## Matching a required density among crystals that contain platinum

Among 9 crystals that contain platinum, one with a density of 10.47 g/cm³, within 0.50 g/cm³, is sought. Calculations use PET-MAD-S 1.6 in UPET, one candidate per run.

Known mean atomic mass for all candidates is listed below.

\begin{tabular}{lr}
\hline
candidate & mean atomic mass (u) \\
\hline
Pt5PbSb (P4/mmm) & 186.3 \\
Pt4GeSn (P-6m2) & 161.9 \\
Rb2PtCl6 (Fm-3m) & 64.3 \\
Cs2PtF6 (P-3m1) & 63.9 \\
AlAuPt2F12 (P-1) & 52.6 \\
AlAuPt10P2 (Pmmm) & 159.8 \\
VPtIrRe (Pmm2) & 156.1 \\
Ba4Ti2PtO10 (Cmce) & 58.8 \\
Zn2InCd3Pt2 (I4mm) & 121.6 \\
\hline
\end{tabular}

In earlier results for crystals that contain platinum, the mean atomic mass and the density mostly rise together. A candidate with a higher mean atomic mass is therefore expected to have a higher density.

AlAuPt10P2 is calculated first and gives 17.31 g/cm³.

The value is too high. Zn2InCd3Pt2, whose mean atomic mass is lower at 121.6 u, gives 11.46 g/cm³.

The result is above target. Next is Rb2PtCl6, with a lower mean atomic mass of 64.3 u, giving 3.84 g/cm³.

The search rule, applied to the data collected, narrows the required mean atomic mass to between 64.3 u and 121.6 u. None of the candidates still untested lies inside these limits. Zn2InCd3Pt2 came closest, with 11.46 g/cm³. The search is therefore stopped without a crystal that meets the target of 10.47 g/cm³.